## Screening of crystals that contain lithium for a target Debye temperature

The aim was to identify, among 10 crystals that contain lithium, a crystal whose Debye temperature equals 193.5 K to within 20.0 K. Calculations at the r2SCAN level were run with the unnamed code for one candidate at a time. Known values of the mean atomic mass for the candidates are listed as follows.

\begin{tabular}{lr}
\hline
candidate & mean atomic mass (u) \\
\hline
LiLu (CsCl type) & 91 \\
LiAl3 (Cu3Au type) & 22 \\
LiIr2Si (Heusler) & 105 \\
Li6AsPO8 (Pm) & 17 \\
LiIn2BiS2 (I-4m2) & 85 \\
LiGa2 (fluorite) & 49 \\
LiAgGe (P6\_3/mmc) & 62 \\
BaSrLi2Bi2 (P-3m1) & 109 \\
Li2NbSbO6 (R-3) & 32 \\
LiCo2Si (Heusler) & 38 \\
\hline
\end{tabular}

The selection is guided by earlier results for crystals that contain lithium, in which a higher mean atomic mass mostly went with a lower Debye temperature. The search was started with LiAgGe. Its Debye temperature was found to be 241.0 K. Since the last result was too high, a candidate with a higher mean atomic mass was taken. For LiIn2BiS2 (85 u), 193.4 K was obtained. This crystal meets the tolerance and is recorded as the result of the search, which required two runs.